This search finds the biaxial strain in the (001) plane that brings the minimum direct gap of SiGeSn2O8 (Pm) to 1.90 eV, with a tolerance of 0.04 eV. All runs were done with PBEsol in VASP. Only the settings -3, -1.5, 0, +1.5 and +3 % can be used here, so any value in between has to be judged from these runs.

Starting at 0 %, we obtain 1.48 eV.

Since the value is too low and one run says nothing about direction, we add a run at -1.5 %, which yields 1.68 eV.

The last two runs suggest, by a straight line, a setting of about -3.2 %. At -3 %, the closest available, the result is 1.91 eV.

This falls inside the tolerance, so no further runs are needed. In total the search took three runs.